## Screening crystals that contain gallium by effective electron mass

The target is an effective electron mass of 0.43 mₑ, within 0.02 mₑ, among 9 crystals that contain gallium. Each candidate's effective electron mass is calculated in turn with PBEsol in Quantum ESPRESSO.

Earlier calculations already give the band gap of every candidate. They are listed below.

```
candidate     structure  band gap (eV)
GaInH6N2F6           Cm            4.8
Al3Ga3InSb7          Cm            0.4
AlGaCu2O4          Pnnm            1.5
ScAl2GaO6            Pm            3.4
Sc5GaIn2N8           Cm            1.0
Y4AlGaIn4N10       P2/m            1.4
YGa5N6               Cm            1.6
AlGa3Sb2As2       P-4m2            0.3
Al2GaBiO6            Pm            2.3
```

For crystals that contain gallium, earlier results show a larger effective electron mass mostly in those with a larger band gap. The search follows this.

1. For Al3Ga3InSb7, the first candidate, the result is 0.03 mₑ.
2. That is too low, so the next candidate has a larger band gap: Sc5GaIn2N8, at 1.0 eV. It gives 0.42 mₑ.

This is the crystal in question. The search is finished after two runs.